Which of 11 crystals of space group Cm that contain oxygen has a density of 7.92 g/cm³, within 0.09 g/cm³? We calculate the density of one candidate at a time with PBEsol in the unnamed plane-wave code. Below, each candidate appears with its known mean atomic mass.

\begin{tabular}{lr}
\hline
candidate & mean atomic mass (u) \\
\hline
TaAl2SbO8 & 40.39 \\
W3GeSn2O15 & 52.46 \\
CdCu2SiSeO3 & 49.32 \\
NbV3O8 & 31.14 \\
BaSr3CaO5 & 52.03 \\
LuYO3 & 62.37 \\
MgCoCu2O4 & 34.29 \\
TiVW2O8 & 49.54 \\
MgZn3O4 & 35.56 \\
Ca2GeSn3O6 & 50.41 \\
Zn4Cd3CuO8 & 49.39 \\
\hline
\end{tabular}

The search draws on a trend in earlier results for crystals of space group Cm that contain oxygen. Those with a higher mean atomic mass mostly show a higher density.

1. MgZn3O4 goes first, with a density of 5.00 g/cm³.
2. To raise the value, we try W3GeSn2O15, with a mean atomic mass of 52.46 u, which is higher. It returns 7.19 g/cm³.
3. Too low. We turn to LuYO3, whose mean atomic mass is higher at 62.37 u, and obtain 7.89 g/cm³.

This crystal fits the target, and the search finishes after three runs.